Task for NaYbS2 (R-3m): tune the strain along [0001] under uniaxial stress until the mean nearest-neighbour distance hits 2.750 Å, within 0.001 Å. All runs use r2SCAN in VASP 6.6.1. The setup allows runs at -2, -1, 0, +1 and +2 % and at no other settings.

We begin with -2 %, which yields 2.734 Å.

The current value is too low. Because stretching a crystal usually moves its atoms apart, the search continues with -1 % and gets 2.737 Å.

Right direction, too short a step. The next run at 0 % gives 2.741 Å.

A straight line through the last two runs reaches the target at about +2.2 %. The nearest available setting is +2 %, and it gives 2.750 Å.

The result falls within the tolerance, and the search ends.

All runs so far appear here in order:

```
strain (%),mean nearest-neighbour distance (Å)
-2,2.734
-1,2.737
0,2.741
2,2.750
```